**Tuning the in-plane stress of GaIn3Se3S (P3m1) by varying the biaxial strain in the (0001) plane**

The aim of this part was to find the biaxial strain in the (0001) plane at which the in-plane stress of GaIn3Se3S (P3m1) reached -1.5 GPa, within 0.2 GPa. To answer this, calculations were run with PBE+D3(BJ) in VASP 6.6.1. Calculations could be done only for the settings -3, -1.5, +1.5 and +3 %, and no values between or beyond these were available.

The first run, at +1.5 %, gave 1.2 GPa.

At this point the value was too high. From physics, more stretching needs more tensile stress. Following this, -1.5 % was run next and gave -1.4 GPa.

The result was within the tolerance, and the search ended here after two runs.